**Which biaxial strain in the (0001) plane gives ZrHfMo2N4 (P-6m2) the mean nearest-neighbour distance we want?**

The task is to find the biaxial strain in the (0001) plane at which ZrHfMo2N4 (P-6m2) has a mean nearest-neighbour distance of 2.2014 Å, within 0.0020 Å. I use PBE in VASP for the calculations. I can only run the calculations at -2, -1, 0, +1 and +2 %, so the answer must be picked from these settings.

I begin with 0 %, which yields 2.2103 Å. The current result is too high. I use the fact that stretching a crystal usually moves its atoms apart to choose the side, and run -2 %. The result is 2.1911 Å. The linear estimate from the last two runs is about -0.9 %. I use -1 %, the nearest available setting, which gives 2.2007 Å. The result lies within the tolerance, so I am done after three runs.

The following table gathers the runs described above, listed in the order I ran them.

```
strain (%)	mean nearest-neighbour distance (Å)
0	2.2103
-2	2.1911
-1	2.2007
```